Sought is the crystal among 12 crystals of four elements with a minimum direct gap of 3.36 eV, within 0.10 eV. The minimum direct gap is calculated one candidate at a time with HSE06 in the unnamed code. Prior to these calculations, the structures had been relaxed with PBE. The mean atomic mass, already known for each candidate, is listed below.

<table>
<tr><th>candidate</th><th>structure</th><th>mean atomic mass (u)</th></tr>
<tr><td>Mg2ZrHfO6</td><td>P4/mmm</td><td>41.4</td></tr>
<tr><td>Li2CdSiTe4</td><td>I-4</td><td>83.1</td></tr>
<tr><td>SiGe2PbO8</td><td>Pmmm</td><td>42.4</td></tr>
<tr><td>GaAgAsCl</td><td>I2_12_12_1</td><td>72.0</td></tr>
<tr><td>ZrTiGe2O6</td><td>Pmm2</td><td>38.0</td></tr>
<tr><td>ZrAg2PbTe4</td><td>Cmm2</td><td>128.1</td></tr>
<tr><td>ScAl2InO6</td><td>P-3m1</td><td>31.0</td></tr>
<tr><td>Mg3CdGe4O8</td><td>Pm</td><td>37.7</td></tr>
<tr><td>ZrHf2SnO8</td><td>R3m</td><td>57.9</td></tr>
<tr><td>Ba2MgTeO6</td><td>Fm-3m</td><td>52.3</td></tr>
<tr><td>Sr2HfPbO6</td><td>P4/mmm</td><td>65.7</td></tr>
<tr><td>LuScSi2O7</td><td>C2</td><td>35.3</td></tr>
</table>

Earlier results for crystals of four elements show that those with a higher mean atomic mass mostly have a smaller minimum direct gap. This is used to guide the choice of candidates. First, Sr2HfPbO6 is calculated. Its minimum direct gap is 2.32 eV. Since the value is too low, SiGe2PbO8 is calculated next for its lower mean atomic mass of 42.4 u. The result is 1.73 eV. The value for SiGe2PbO8 departs from the target despite the rule of thumb, indicating that the mean atomic mass is not decisive by itself. The search proceeds. Since the value is too low, ScAl2InO6 is calculated next for its lower mean atomic mass of 31.0 u. The result is 4.55 eV. The linear estimate based on the last two results is a mean atomic mass of 35.8 u. LuScSi2O7, with 35.3 u, is the closest candidate left, and 6.60 eV is obtained. The result for LuScSi2O7 moved away from the target, against the rule of thumb, so the mean atomic mass is not all that counts. The search is continued. Since the value is too high, Mg2ZrHfO6 is calculated next for its higher mean atomic mass of 41.4 u. The result is 2.48 eV. A straight line through the last two points meets the target at a mean atomic mass of about 40.1 u. The nearest remaining crystal is ZrTiGe2O6 (38.0 u), which gives 3.34 eV. With six runs made in total, this crystal is identified as the one sought.